Crystals of three elements and their longitudinal speeds of sound: finding the one we needed

Here the task was to find, among 8 crystals of three elements, a crystal with a longitudinal speed of sound of 5.90 km/s (tolerance 0.09 km/s). We worked through them one by one with PET-OMAD-S calculations in UPET 0.3.1. Here is the mean nearest-neighbour distance for each candidate, as known from earlier calculations.

| candidate | structure | mean nearest-neighbour distance (Å) |
|---|---|---|
| ScPdSi | Pnma | 2.5650 |
| HfWN2 | Cm | 2.1870 |
| Na2CdPb | F-43m | 3.1808 |
| LaGa3Pt | I4mm | 2.6102 |
| LuScS3 | Pnma | 2.5540 |
| Ga7Sb4As3 | Cm | 2.5192 |
| Zn3CdS4 | P3m1 | 2.3392 |
| TiNbC2 | P4/mmm | 2.1851 |

Earlier work on crystals of three elements had shown that a larger mean nearest-neighbour distance mostly meant a lower longitudinal speed of sound, so we chose accordingly. We started with Zn3CdS4, which gave 4.91 km/s. It was too low, so we went for a crystal with a smaller mean nearest-neighbour distance. That was TiNbC2, at 2.1851 Å, and it came out at 8.48 km/s. Going by a straight line through the two latest results, we wanted a mean nearest-neighbour distance near 2.2965 Å. That pointed to HfWN2, with 2.1870 Å, which gave 5.86 km/s. This was the crystal we wanted, so we stopped there.